**Targeting a specified volume per atom in Ru (hcp) through control of share of Ru replaced by Rh**

The question addressed is which share of Ru replaced by Rh brings the volume per atom of Ru (hcp) to 13.811 Å³, within 0.020 Å³. Answers are obtained from PBE calculations carried out in VASP. Calculations are available only at the following settings: 0, 25, 50, 75 and 100 %.

A first calculation is made at 50 % and returns 13.897 Å³. The result lies above the target. To establish which way to proceed, the calculation is repeated at 0 %, with the result 13.755 Å³.

According to a linear estimate based on the last two runs, the target should be met at about 20 %. At 25 %, the nearest setting that can be used, the result is 13.815 Å³. The target of 13.811 Å³ is thereby met within the tolerance, and the search stops here.